Finding a set effective electron mass among crystals of space group Cm

Question: which of 9 crystals of space group Cm has an effective electron mass of 1.1 mₑ, within 0.1 mₑ? The effective electron mass is calculated with PBE in CP2K, one candidate at a time.

Band gap for each candidate, from earlier calculations:

```
candidate,band gap (eV)
Zn5Te2Se2S,0.8
AlIn2AsP2,0.8
CsLiH4SO5,4.5
ZrSiSn2O8,3.1
Sc3AlB2N6,1.7
Zn2Pb3Se2S3,1.2
AlGa2N3,2.3
ScAlGaInS6,1.2
Cd2SeS,0.7
```

The choice follows a trend seen in earlier results for crystals of space group Cm. There, a larger band gap mostly means a larger effective electron mass.

First candidate: Zn5Te2Se2S, with 0.1 mₑ. Too low, so the search moves to a larger band gap. ZrSiSn2O8 has 3.1 eV and gives 1.1 mₑ. This is the crystal searched for. The search ends.